A search over biaxial strain in the (001) plane for a chosen density of LaIrGe3 (I4mm)

For LaIrGe3 (I4mm), the question was at which biaxial strain in the (001) plane its density would equal 8.868 g/cm³, to within 0.020 g/cm³. Runs with MACE-MPA-0 in MACE were made to answer it. Only the settings -1, 0, +1 and +2 % were available for the runs.

The search began at 0 %, which gave 8.978 g/cm³. Because stretching a crystal usually lowers its density, and the value obtained so far was too high, the appropriate next setting was +1 %. It gave 8.877 g/cm³. That value was close enough to 8.868 g/cm³, and no further runs were made. In total the search took two runs.